Our aim is to tune the biaxial strain in the (0001) plane until the density of GaAl3N4 (P3m1) equals 4.10 g/cm³ within 0.01 g/cm³, with every step computed using PBEsol in VASP 6.6.1. For this question we are restricted to runs at -1.5, -1, -0.5 and 0 %.

We begin at -1 %, where the calculation yields 4.07 g/cm³. The result up to this point is too low. It is known that stretching a crystal usually lowers its density, so the setting has to be shifted accordingly, and with -1.5 % the calculation gives 4.10 g/cm³. This lies within the tolerance of the target, so the search ends here.